**Screening crystals of space group Pmm2 that contain nitrogen for a target density**

Among 10 crystals of space group Pmm2 that contain nitrogen, a crystal with a density of 10.1 g/cm³, within 0.3 g/cm³, was sought. Candidates were calculated one after another using MACE-MPA-0 in MACE 0.3.16. Values of mean atomic mass, available in advance for all candidates, are listed here.

```
candidate,mean atomic mass (u)
NbVCN,42.5
TaWN2,98.2
Sc3GaN4,32.6
Ga2In2AsN3,60.8
Hf2SN,100.8
Sc2AlInN4,36.0
TaNb3N4,64.5
Sc3Al2InN6,32.3
TaMoN2,76.2
TaCrN2,65.2
```

Candidates were picked using a trend seen in earlier results for crystals of space group Pmm2 that contain nitrogen, where those with a higher mean atomic mass mostly showed a higher density.

TaWN2 was calculated first and gave 15.8 g/cm³. Being too high, the value called for a crystal with a lower mean atomic mass. Ga2In2AsN3, at 60.8 u, was chosen and gave 6.2 g/cm³. A straight line through the last two results gave about 76.0 u for the mean atomic mass at the target. The candidate left closest to this was TaMoN2, at 76.2 u, and it gave 12.1 g/cm³. The last two results, joined by a straight line, suggested a mean atomic mass of about 71.0 u. The next run was therefore for TaCrN2, at 65.2 u, and gave 11.2 g/cm³. The value was too high. The search moved to a lower mean atomic mass with TaNb3N4 (64.5 u), which gave 9.9 g/cm³. This crystal was within the tolerance of the target, and the search ended after five runs.